I am searching for the biaxial strain in the (001) plane that brings the mean nearest-neighbour distance of Ba2ZnSb2 (Ibam) to 3.0182 Å, within 0.0009 Å. Each run is a PET-MAD-S 1.6 calculation in UPET. Runs are possible at -1, -0.5, 0, +0.5 and +1 % and at no other setting.

The first run, at 0 %, gives 3.0103 Å.

The current value is too low, and stretching a crystal usually moves its atoms apart. That points me to +1 %, which came out at 3.0178 Å. Close enough to 3.0182 Å. Search done.